### Selecting a crystal with a set effective electron mass from crystals that contain cadmium

Goal: an effective electron mass of 0.32 mₑ, within 0.01 mₑ, among 9 crystals that contain cadmium. One candidate per run, calculated with PW91 in SIESTA 5.4.2. Geometries were relaxed with PBEsol in a preceding step.

Earlier calculations give the minimum direct gap of each candidate:

```
candidate    structure  minimum direct gap (eV)
Mg2Cd2Te3Se         C2                     1.58
Ga2CdTe4           I-4                     1.20
MgCd3Sn2O8          Pm                     0.98
Mg4CdS5          I-4m2                     2.84
Mg4CdO5         I4/mmm                     2.87
Cd4HgTe5           R3m                     0.44
MgZnCd2S4         P3m1                     1.73
Na3Li3CdBr8       C2/m                     3.59
MgCdSnO3          P3m1                     0.74
```

Earlier results for crystals that contain cadmium indicate that those with a larger minimum direct gap mostly have a larger effective electron mass, and the search uses this.

Starting with Na3Li3CdBr8, the result is 0.40 mₑ. This is too high, so the next candidate has a smaller minimum direct gap: Mg4CdS5, with 2.84 eV. It gives 0.25 mₑ. The linear estimate from the last two results is a minimum direct gap of about 3.19 eV. The closest candidate left is Mg4CdO5, at 2.87 eV, which gives 0.32 mₑ. This crystal is the one sought, and the search ends.